At which biaxial strain in the (001) plane does the density of GaInP2 (I-42d) reach 4.522 g/cm³, within 0.010 g/cm³? We answer this with PET-OMAD-S calculations in UPET 0.3.1. The available runs cover -3, -1.5, 0, +1.5 and +3 %, and no other settings.

Starting at +1.5 %, we obtain 4.469 g/cm³.

The current value is too low. We know that stretching a crystal usually lowers its density. That points to 0 % as the next setting, and it gives 4.526 g/cm³.

That is close enough to the target of 4.522 g/cm³, and we stop after two runs.

By interpolation, the setting for exactly 4.522 g/cm³ is about +0.11 %.